At which biaxial strain in the (100) plane does the density of Zn2TeSe (P-4m2) reach 5.52 g/cm³, within 0.01 g/cm³? We answer this with PET-MAD-S 1.6 calculations in UPET 0.3.1. We can run calculations only at -0.5, 0, +0.5 and +1 %.

At 0 %, the first calculation yields 5.48 g/cm³.

The current result is too low, and stretching a crystal usually lowers its density. The next run therefore uses -0.5 % and yields 5.52 g/cm³. This value falls within the tolerance, and the search concludes.